# Screening films with (100) faces for a target ionisation energy

The goal is to find, among 9 films with (100) faces, a crystal with an ionisation energy of 5.766 eV. A deviation of 0.090 eV is accepted. The ionisation energy of each candidate is computed separately with r2SCAN in VASP. The crystal structures were relaxed beforehand with PBE. For each candidate, the band gap is already available from earlier calculations. These values are collected in the following table.

```
candidate	crystal structure	film	band gap (eV)
Al2O3(100)	C2/m	17.4 Å	4.96
Sr2MgWO6(100)	I4/m	11.3 Å	2.32
TiSiO4(100)	Pmn2_1	8.5 Å	2.55
MgGeO3(100)	C2/m	11.6 Å	2.25
CaMnO3(100)	Pnma	5.4 Å	1.23
SnSiO4(100)	P-42_1m	9.1 Å	2.39
Pd2TeSe3(100)	P2_1	6.1 Å	0.88
Al4Ga2As3P3(100)	–	8 Å, P at the surface	1.53
SiGeO4(100)	Cmmm	12.3 Å	3.22
```

Within films with (100) faces, the band gaps and ionisation energies from earlier results mostly rise together. A larger band gap thus points to a higher ionisation energy. This guides which candidate is tried next.

1. Candidate one is TiSiO4(100). Its calculated ionisation energy is 6.560 eV.
2. The value is above the target. The next candidate needs a smaller band gap. Al4Ga2As3P3(100) has 1.53 eV and gives 5.683 eV.

The tolerance is met by this crystal. The search took two runs in total.